To locate the biaxial strain in the (001) plane giving a density of 7.913 g/cm³ (within 0.020 g/cm³) for LaIrSi3 (I4mm), a series of r2SCAN calculations was run in VASP. The grid of settings comprised -3, -2, -1 and 0 % only.

A first calculation was made at 0 % and gave 7.600 g/cm³. The value obtained so far was too low. Since stretching a crystal usually lowers its density, the next run used −2 %, which gave 7.801 g/cm³. A linear estimate from the last two runs placed the target near −3.1 %, so the next run was made at −3 %, the closest available setting. It gave 7.907 g/cm³. This lay close enough to the target of 7.913 g/cm³, and the search stopped after three runs.